We search among 12 crystals that contain indium for one with a mean nearest-neighbour distance of 2.4677 Å within 0.0300 Å, computing one candidate after the other with LDA in VASP 6.6.1. The mean atomic mass is known beforehand for every candidate, as the table shows.

\begin{tabular}{lr}
\hline
candidate & mean atomic mass (u) \\
\hline
InAlN2 (Pmn2\_1) & 42 \\
ZnIn2Te4 (I-4) & 115 \\
GaIn5As6 (Pm) & 91 \\
GaInAs2 (P3m1) & 84 \\
AlIn3As4 (Amm2) & 84 \\
Ga2InSb2As (I-4m2) & 95 \\
InCuO (Cmme) & 65 \\
In4Se3S (P3m1) & 91 \\
GaInN2 (Pmn2\_1) & 53 \\
In2S3 (Imm2) & 65 \\
InAuO (Cmme) & 109 \\
CsIn4Se3 (P4/mmm) & 104 \\
\hline
\end{tabular}

Among crystals that contain indium, a higher mean atomic mass mostly goes with a larger mean nearest-neighbour distance, according to earlier results. This guides our choice of candidates.

We start with InCuO, which gives 1.9713 Å. We need a higher mean atomic mass and take Ga2InSb2As, with 95 u. It returns 2.5838 Å. We need a lower mean atomic mass and take GaInAs2, with 84 u. It returns 2.4806 Å. That matches the target 2.4677 Å within the tolerance, and the search stops at this crystal after three runs.